This search asks which pressure gives ZnS (zinc blende) a lattice parameter a of 5.24 Å, to within 0.01 Å. Each step is a PBEsol calculation in VASP. We can compute the crystal only at 0, 3, 6, 9 and 12 GPa.

Starting at 9 GPa, we get 5.20 Å. The value so far is too low. Since pressure usually shortens the lattice parameters, the next run moves to 6 GPa, which gives 5.24 Å. This one is within the tolerance, and the search finishes.